### Search over biaxial strain in the (110) plane for a given density of GaBP2 (P-4m2)

The runs below seek the biaxial strain in the (110) plane at which GaBP2 (P-4m2) has a density of 3.72 g/cm³, within 0.01 g/cm³. All of them were carried out with PET-OMat-S in UPET. Calculations in this data set can be run only at -1.2, 0, +1.2 and +2.4 %, and no intermediate settings are available.

Starting at +1.2 %, the value obtained is 3.67 g/cm³.

The result up to here was too low. Given that stretching a crystal usually lowers its density, the appropriate next setting was 0 %, and it gave 3.72 g/cm³. As this lies within the tolerance of the target, the search ended at this point.